Using vdW-DF-C09 in SIESTA 5.4.2, we searched for the biaxial strain in the (001) plane giving a minimum direct gap of 1.038 eV for Ba2TiPbO6 (Fm-3m), to within 0.020 eV. Only the settings 0, +1, +2 and +3 % were accessible to the calculations.

A first run at 0 % gave 1.262 eV. With the first run at one end of the range and its value too high, the remaining settings all lay on one side. We ran +1 % next and obtained 1.147 eV. A straight line through the last two runs reached the target at about +1.9 %. The nearest available setting was +2 %, which gave 1.038 eV. This met the target of 1.038 eV within the tolerance after three runs in total.